Matching a target formation energy among crystals that contain calcium

The task is to find, among 8 crystals that contain calcium, one with a formation energy of -1.03 eV/atom ± 0.09 eV/atom. Candidates are calculated one by one with r2SCAN in the unnamed code. The table below gives the mean nearest-neighbour distance of each candidate, taken from earlier calculations.

| candidate | mean nearest-neighbour distance (Å) |
|---|---|
| Ca2Mn2O5 (Pbam) | 2.0033 |
| CaCo2O6 (P-31m) | 1.8780 |
| BaSr2Ca15 (C2/m) | 3.9562 |
| CaSeO4 (Cmcm) | 1.7593 |
| CaCu2Sn2 (Cmcm) | 2.7286 |
| SrCaTi4Pb2O12 (I4/mmm) | 2.1052 |
| Sr4Ca2Li3Pt3 (P1) | 2.8240 |
| CaPdS2O (Cmcm) | 2.1964 |

In crystals that contain calcium, mean nearest-neighbour distance and formation energy mostly rise together, according to earlier results. So a larger mean nearest-neighbour distance points to a higher formation energy. This guides the choice. The first candidate is CaCu2Sn2. Its formation energy comes out at -0.30 eV/atom. This is above the target. A candidate with a smaller mean nearest-neighbour distance is needed, and CaPdS2O (2.1964 Å) is chosen. It gives -1.05 eV/atom. This is the crystal sought. The search took two runs.